At which share of Sn replaced by Ge does the lattice parameter b of Si5Sn3 (Cm) reach 7.018 Å, within 0.020 Å? Calculations with PBEsol in GPAW answer this. The choice is limited to 0, 33.3, 66.7, 83.3 and 100 %, since these are the only settings at which runs can be made.

The first run, at 66.7 %, gives 6.896 Å.

The value is too low, but one run alone does not show the direction. A run at 100 % follows and gives 6.765 Å.

Following a straight line through the last two runs, the target lies near 36 %. The next run uses 33.3 %, the nearest setting, and gives 7.023 Å.

This is close enough to the target to fall within the tolerance, and the search finishes with three runs.